Among 9 films with (010) faces, one is sought whose ionisation energy is 4.711 eV within 0.070 eV. Calculations with r2SCAN in VASP 6.6.1 are run on one candidate after another. The structures come from an earlier relaxation with PBEsol.

For reference, the table below gives the band gap of the candidates, taken from earlier calculations.

```
candidate       crystal structure    film  band gap (eV)
Ca2ZrSnS6(010)             P2_1/c   3.5 Å           1.22
Al3SbAsP(010)                  Cm   4.1 Å           2.10
Zn2CdHgS4(010)                 Cm   9.9 Å           2.03
Li4BrCl3(010)                C2/m   7.3 Å           5.65
GeSnTeSe(010)                 R3m   8.4 Å           0.74
LiGaS2(010)                Pna2_1  15.8 Å           3.43
AlInB2Sb4(010)                 Cm   8.1 Å           0.48
LaCO(010)                    C2/m   4.0 Å           3.96
Sb2TeSeS(010)              P2_1/m   8.1 Å           1.41
```

In earlier results for films with (010) faces, the ionisation energy was mostly higher where the band gap was larger. This helps decide which candidate to try. First up is Sb2TeSeS(010), with an ionisation energy of 5.159 eV. The result is too high. We move to GeSnTeSe(010), whose band gap is smaller at 0.74 eV, and get 4.758 eV. This crystal meets the target, and we stop.